Which of 14 crystals of space group R3m has an elastic constant C44 of 35.4 GPa, within 3.0 GPa? The elastic constant C44 is calculated for one candidate at a time with SevenNet-l3i5 in SevenNet 0.13.0. The mean nearest-neighbour distance of each candidate is known from earlier calculations. The table lists it.

\begin{tabular}{lr}
\hline
candidate & mean nearest-neighbour distance (Å) \\
\hline
NiIrRu2Si8 & 2.4006 \\
Mg2Zn3TeSe4 & 2.5379 \\
Zr2HfCrN4 & 2.2016 \\
Zn4HgTe2Se3 & 2.5569 \\
Mg3Zn2Se2S3 & 2.4284 \\
Ti2NbCr2N5 & 2.0880 \\
Co2Ni2Pt & 2.4770 \\
Mg3AlInO6 & 1.9651 \\
AlGaIn2Sb4 & 2.7543 \\
Ga4SbAs2P & 2.4637 \\
Mn2ZnCdTe4 & 2.7312 \\
GePb2C & 2.5151 \\
Lu3GaInN5 & 2.3137 \\
NiPtRu2Si8 & 2.3895 \\
\hline
\end{tabular}

The candidates are crystals of space group R3m. In earlier results for such crystals, a larger mean nearest-neighbour distance mostly went with a lower elastic constant C44. This rule guides the search.

First comes Zn4HgTe2Se3, with an elastic constant C44 of 15.5 GPa. The result is below the target, so a crystal with a smaller mean nearest-neighbour distance comes next. This is NiIrRu2Si8, with 2.4006 Å. Its result is 37.4 GPa. Its value meets the target of 35.4 GPa. This is the crystal that was looked for.